To find which of 12 crystals that contain silicon came to a band gap of 0.9 eV, within 0.2 eV, candidates were calculated singly in GPAW with HSE06@PBE. Structural relaxation had been done beforehand with PBEsol. The candidates are listed below with their known mean atomic mass.

| candidate | mean atomic mass (u) |
|---|---|
| Sr2Si (antifluorite) | 68 |
| NbInSi2O8 (I-4m2) | 33 |
| Si2PbC3 (P3m1) | 50 |
| SiGe5Sn3C9 (P31m) | 48 |
| Mg2Si (antifluorite) | 26 |
| Zr3Si3N8 (P-6) | 34 |
| Si3Ge (P3m1) | 39 |
| SiGeSn2N4 (Cm) | 49 |
| SiCO4 (C222_1) | 17 |
| ZrSiO4 (I4_1/amd) | 31 |
| SiGeSnCO8 (Imm2) | 30 |
| Mg4Si3GeN8 (P1) | 23 |

The choice of candidates followed earlier results for crystals that contain silicon, in which a higher mean atomic mass mostly came with a smaller band gap.

Zr3Si3N8 was calculated first. Its band gap was 3.3 eV. The value lay above the target, so SiGe5Sn3C9, with a higher mean atomic mass (48 u), followed. It gave 2.0 eV. Since the value exceeded the target, the next candidate was Si2PbC3, with a higher mean atomic mass of 50 u. Its result was 1.2 eV. A candidate with a higher mean atomic mass was needed because the result was too high. Sr2Si, with 68 u, gave 0.8 eV. With this result the crystal sought was found, and no further candidates were calculated.